Using GPAW with LDA, we calculate the minimum direct gap of one candidate at a time until one of the 12 crystals that contain arsenic comes within 0.06 eV of 1.04 eV. Before these calculations, the structures had been relaxed with r2SCAN, which is not the method used for the values here. We do know one thing in advance: the mean atomic mass of each candidate, listed below.

```json
[
  {"candidate": "Al2InSbAs2", "structure": "Imm2", "mean atomic mass (u)": 73.4},
  {"candidate": "GaIn2AsP2", "structure": "P3m1", "mean atomic mass (u)": 72.7},
  {"candidate": "Ga3AsP2", "structure": "Cm", "mean atomic mass (u)": 57.7},
  {"candidate": "AlIn3AsP3", "structure": "P3m1", "mean atomic mass (u)": 67.4},
  {"candidate": "ZnBeSn2As4", "structure": "I-4", "mean atomic mass (u)": 76.4},
  {"candidate": "KAsCO", "structure": "R3m", "mean atomic mass (u)": 35.5},
  {"candidate": "GaAs", "structure": "zinc blende", "mean atomic mass (u)": 72.3},
  {"candidate": "Li7TaAs4", "structure": "C2/c", "mean atomic mass (u)": 44.1},
  {"candidate": "AlGa2Sb2As", "structure": "C222_1", "mean atomic mass (u)": 80.8},
  {"candidate": "Al8AsP7", "structure": "Cm", "mean atomic mass (u)": 31.7},
  {"candidate": "Al6AsP5", "structure": "Cm", "mean atomic mass (u)": 32.6},
  {"candidate": "AlGaIn3As3P2", "structure": "Cm", "mean atomic mass (u)": 72.8}
]
```

Earlier results for crystals that contain arsenic suggest a trend: a higher mean atomic mass usually comes with a smaller minimum direct gap. The choice of candidates follows this trend.

We begin with KAsCO, which gives 2.85 eV.

Too high. We therefore choose Al2InSbAs2, with a higher mean atomic mass of 73.4 u, and obtain 0.30 eV.

Drawing a straight line through the two latest results, we expect the target at a mean atomic mass of about 62.4 u. We take Ga3AsP2, at 57.7 u, and obtain 0.97 eV.

Since we are below the target, we move to a lower mean atomic mass. The candidate is Li7TaAs4 (44.1 u), and it gives 1.75 eV.

After four runs, the search ends without a match. The results so far, together with the rule that guided the search, place the wanted crystal at a mean atomic mass between 44.1 u and 57.7 u, but none of the untried candidates falls in that range. The closest result was that of Ga3AsP2, at 0.97 eV.